Selecting among crystals that contain aluminium by effective electron mass

An effective electron mass of 0.17 mₑ, to within 0.01 mₑ, is sought among 13 crystals that contain aluminium. Each candidate in turn is calculated with SCAN in GPAW. The structures used had previously been relaxed with r2SCAN. Previous calculations give the band gap for each of the candidates. These values are set out in the table that follows.

| candidate | band gap (eV) |
|---|---|
| Al6AsP5 (C222) | 1.792 |
| ScAlBi2O6 (P4/mmm) | 1.050 |
| YAlO3 (cubic perovskite) | 3.390 |
| GaAlN2 (P3m1) | 3.463 |
| Cs2AlGaS4 (C2) | 3.737 |
| Al2Ga3InP6 (P3m1) | 1.491 |
| AlGaAg2Te4 (I-4) | 0.949 |
| AlGa2InO6 (R3) | 3.283 |
| Al8As5P3 (Amm2) | 1.683 |
| Al5In3As4P4 (P1) | 1.724 |
| Al2GaInS6 (R3) | 2.105 |
| CsAlS2 (C2/c) | 4.052 |
| Na3AlF6 (Fm-3m) | 6.953 |

Among crystals that contain aluminium, a larger band gap has mostly gone with a larger effective electron mass in earlier results, and the choice of candidates is guided by this.

The first candidate is CsAlS2, with an effective electron mass of 0.34 mₑ.

The value is too high. A crystal with a smaller band gap is taken next, Al6AsP5 (1.792 eV), and gives 0.32 mₑ.

This is too high, so the next candidate has a smaller band gap: AlGaAg2Te4, with 0.949 eV. It gives 0.09 mₑ.

On a straight line through the two latest results, the target corresponds to a band gap of about 1.242 eV. Among the remaining candidates ScAlBi2O6 is nearest, with 1.050 eV. Its value is 0.17 mₑ.

This is the crystal sought, as its value is close enough to 0.17 mₑ.